What strain along [100] under uniaxial stress gives Zn2Hg2SeS3 (Pmm2) a volume per atom of 24.283 Å³, within 0.010 Å³? PBE calculations in VASP provide the answer. The choice is limited to -1.6, -0.8, 0, +0.8 and +1.6 %, since runs are possible only there.

The first run, at +1.6 %, gives 24.347 Å³. 0 % comes next and gives 24.213 Å³. It was chosen because the value so far is too high and stretching a crystal usually gives it more volume. A straight line through the last two runs reaches the target at about +0.84 %. The nearest available setting, +0.8 %, gives 24.281 Å³. This is within the tolerance, so the search ends after three runs.

All runs described above are collected here in order.

```
strain (%)  volume per atom (Å³)
1.6                       24.347
0                         24.213
0.8                       24.281
```